Tuning the minimum direct gap of Li9P2N (R-3m) by biaxial strain in the (10-10) plane

At what biaxial strain in the (10-10) plane would the minimum direct gap of Li9P2N (R-3m) reach 1.58 eV, within 0.02 eV? Calculations with optB86b-vdW in VASP were used to find out. The structures used here had first been relaxed with PBEsol. Only a fixed set of settings was available for the simulations: -3, -1.5, 0, +1.5 and +3 %.

A first calculation at 0 % yielded 1.49 eV.

That was too low, and a single run could not show which way to go, so a second run followed at -1.5 %. It gave 1.57 eV. That settled it. The result lay within the tolerance, and two runs had been enough.